Exercise: a search through crystals that contain rhenium for a chosen formation energy

In this exercise, we search 12 crystals that contain rhenium for one with a formation energy of -0.4505 eV/atom, to within 0.0300 eV/atom. Each candidate is calculated separately with PBE+D3(BJ) in VASP. We already know the mean atomic mass of all candidates. They are listed below.

| candidate | structure | mean atomic mass (u) |
|---|---|---|
| ReSnSe4 | P-3m1 | 103.47 |
| ReW2MoSeS7 | Pm | 79.44 |
| TiReSe4 | P2_1/m | 91.66 |
| Re3S4Cl | P-1 | 90.29 |
| MnReS4 | P-1 | 61.56 |
| ReTeS | P6_3mc | 115.29 |
| ReWMo2S8 | Cm | 68.20 |
| ReW2MoSe8 | P3m1 | 106.80 |
| Nb2Re2Se3S5 | P3m1 | 79.62 |
| NbReTe2S2 | Pm | 99.74 |
| Re3WSe4S4 | R3m | 98.88 |
| ReMoSe4 | P2_1/m | 99.67 |

Among crystals that contain rhenium, earlier results show the formation energy mostly rising with the mean atomic mass: a higher mean atomic mass usually means a higher formation energy. This guides the search.

For TiReSe4, our first candidate, the calculation gives -0.6825 eV/atom. The value is too low, so we choose ReW2MoSe8, which has a higher mean atomic mass of 106.80 u. The calculation gives -0.4658 eV/atom. This lies within the tolerance of the target, so we have found our crystal.